Which of 15 crystals that contain zinc has a formation energy of -0.38 eV/atom, within 0.08 eV/atom? We compute the formation energy one candidate at a time with MACE-MPA-0+D3(BJ) in MACE 0.3.16.

Candidates and their mean atomic mass, known beforehand:

| candidate | mean atomic mass (u) |
|---|---|
| K2ZnH2Br2 (P4/mmm) | 43.6 |
| ZnCdTe2 (P6_3mc) | 108.2 |
| MgZnO2 (P-6m2) | 30.4 |
| ZnGeN2 (R3m) | 41.5 |
| Mg5Zn3O8 (R3m) | 27.9 |
| MgZnSeS (P3m1) | 50.2 |
| MgZn3Cd2O6 (Cm) | 45.1 |
| MgZn3Si2Ge2O12 (P1) | 30.7 |
| MgZnHgTe3 (Cm) | 112.2 |
| MgZn2CdS4 (Pm) | 49.5 |
| Zn5Cd3O8 (Pm) | 49.5 |
| Mg2Zn3CdO6 (Cm) | 37.8 |
| Zn4CdTeSe4 (Imm2) | 81.7 |
| Zn4TeSe3 (R3m) | 78.3 |
| Mg2ZnCdCl8 (P-1) | 42.5 |

Following earlier results for crystals that contain zinc, in which a higher mean atomic mass mostly came with a higher formation energy, the choice is made accordingly. Starting with MgZnO2, the formation energy comes out as -2.20 eV/atom. Below the target, hence ZnCdTe2 next, whose mean atomic mass of 108.2 u is higher. Result: -0.35 eV/atom. The result is within tolerance, so this is the crystal sought, and the search ends after two runs.